Our goal was a band gap of 1.890 eV, within 0.030 eV, for GaAs (wurtzite). The question was which thickness of a film with (10-10) faces gave this, and we found out by calculation with PBE0@PBE in GPAW. All structures had been relaxed with PBE before we ran the calculations described here. We restricted ourselves to 7, 10.5, 14 and 17.5 Å, because no calculations could be carried out at any other setting.

At 14 Å, the first calculation gave 2.008 eV. The result was too high. With only one point we could not know which way to go, so a second run at 7 Å followed. It gave 2.430 eV. The last step went the wrong way, so we moved to the other side, to 17.5 Å. It gave 1.898 eV. That result fell within the tolerance of the target, and we ended the search after three runs.